A crystal with a band gap of 5.6 eV, to within 0.1 eV, is to be found among 8 crystals of three elements. Each candidate is calculated in turn with TASK in GPAW. The structures used here were obtained beforehand by relaxation with HSE06.

The following table gives the known mean atomic mass of each candidate.

| candidate | mean atomic mass (u) |
|---|---|
| MgZn3Se4 (Cm) | 67.04 |
| GaAgTe2 (I-42d) | 108.20 |
| AlAuSe2 (I-42d) | 95.47 |
| Mg2GeO4 (I-42d) | 26.46 |
| CaSnO3 (cubic perovskite) | 41.36 |
| AlAgSe2 (I-42d) | 73.20 |
| MgPbP2 (I-42d) | 73.36 |
| AlCuSe2 (I-42d) | 62.12 |

Among crystals of three elements, a higher mean atomic mass has mostly been found together with a smaller band gap in earlier results, and the selection was guided accordingly.

The search begins with CaSnO3, which gives 3.5 eV.

Since the value is too low, a candidate with a lower mean atomic mass is chosen. Mg2GeO4 (26.46 u) gives 5.7 eV.

The target 5.6 eV is thereby met, so this crystal was taken as the one looked for.